Screening crystals of three elements for a target mean nearest-neighbour distance

We search 13 crystals of three elements for a crystal with a mean nearest-neighbour distance of 2.4390 Å, accepting deviations up to 0.0300 Å. Each candidate is calculated separately with PBEsol in VASP. Already available for every candidate is the mean atomic mass, listed in the following table.

```
candidate     structure  mean atomic mass (u)
Li6NCl3           P-3m1                  16.2
ZnHgS2           P4/mmm                  82.5
CuAgS              Pnma                  67.8
Al3P2N             C222                  26.2
Ge3PbS4              Cm                  69.2
HfPbO3           I4/mcm                  86.7
ScAl3O6              R3                  22.2
Nb3Al3N8             Pm                  33.7
InNi2Au          P4/mmm                 107.3
Al4Bi2O9           Pbam                  44.7
Ti4MoN5           P-6m2                  35.7
TaNb3As4             Cm                  94.9
ZrCoP      half-Heusler                  60.4
```

Earlier results for crystals of three elements show that those with a higher mean atomic mass mostly also have a larger mean nearest-neighbour distance, and this guides the choice of the next candidate.

The first candidate is CuAgS, for which the mean nearest-neighbour distance comes out as 2.3070 Å. Since the result lies below the target, we turn to a crystal with a higher mean atomic mass, namely ZnHgS2 at 82.5 u. It gives 2.6107 Å. By a straight line through the last two results, the target lies near a mean atomic mass of 74.2 u. Ge3PbS4 comes closest among the rest (69.2 u) and gives 2.4414 Å. This lies within the tolerance around the target of 2.4390 Å, so this crystal is the one sought, found after three runs.